For Hf2TiN2O (I4/mmm), find the pressure at which the change in volume per atom comes to -5.0 % within 0.2 %. Each run is a calculation with PBEsol in VASP 6.6.1. At settings other than 4, 8, 12 and 16 GPa, no runs are possible.

Starting at 8 GPa, the result is -2.7 %.

That is too high, and one run alone does not show which way to go, so a second run is made at 12 GPa. It gives -3.9 %.

From the last two runs, a linear estimate gives about 15.7 GPa. Of the settings available, 16 GPa is nearest: -5.0 %.

The search therefore ends here, after three runs, with a result close enough to -5.0 %.